Adjusting the pressure to reach a set minimum direct gap in TiSnPb2O6 (Pmm2)

At which pressure does the minimum direct gap of TiSnPb2O6 (Pmm2) come to 2.46 eV, within 0.02 eV? This was determined from PW91 calculations performed in ABINIT. All calculations were carried out on structures relaxed beforehand with PBEsol. Runs are available at 0, 2, 4, 6 and 8 GPa and at no other settings.

An initial calculation at 8 GPa returned 2.54 eV. An extreme setting was used for the first run, and its value exceeded the target. The remaining candidates therefore all lay to one side of it. Moving to 4 GPa gave 2.37 eV. A linear estimate based on the last two runs places the target near 6.1 GPa. We therefore calculated at 6 GPa, the closest available setting, and obtained 2.46 eV. The result is within the tolerance, and no further runs were needed. In total the search took three runs.